This search looks for the pressure that gives Ni3AgSn2Sb (Cm) a density of 8.753 g/cm³, within 0.070 g/cm³. All runs use SevenNet-l3i5 in SevenNet. Runs can only be done at the following settings: 0, 4, 8, 12 and 16 GPa.

Our first run is at 0 GPa, with a result of 8.615 g/cm³. The value so far is too low. Since pressure raises the density, the next setting to try is 8 GPa, and it gives 9.250 g/cm³.

The target lies between the results at 0 GPa and 8 GPa, so we try 4 GPa, which lies between them. It gives 8.961 g/cm³. Between the neighbouring settings 0 GPa and 4 GPa, the result passes 8.753 g/cm³, but neither run is close enough to count. The best we have is 0 GPa, with 8.615 g/cm³. If the result changed linearly between the two, the target would be reached at about 1.6 GPa.